**Strain along [100] under uniaxial stress as a control of the volume per atom in Ca3BN3 (P4/mmm)**

For Ca3BN3 (P4/mmm), we seek the strain along [100] under uniaxial stress giving a volume per atom of 14.52 Å³, with a tolerance of 0.01 Å³, from PBEsol calculations carried out in VASP 6.6.1. Calculations are available only at 0, +0.75, +1.5 and +2.25 %.

At 0 %, the first calculation yields 14.33 Å³. The value so far is too low. Since stretching a crystal usually gives it more volume, the next run used +0.75 %, which gave 14.39 Å³.

A straight line through the two most recent points meets the target near +2.37 %. The run at +2.25 %, the nearest possible setting, yields 14.52 Å³. This value falls within the tolerance, and no further runs are needed.

The following table summarizes all runs in the order in which they were carried out.

| strain (%) | volume per atom (Å³) |
|---|---|
| 0 | 14.33 |
| 0.75 | 14.39 |
| 2.25 | 14.52 |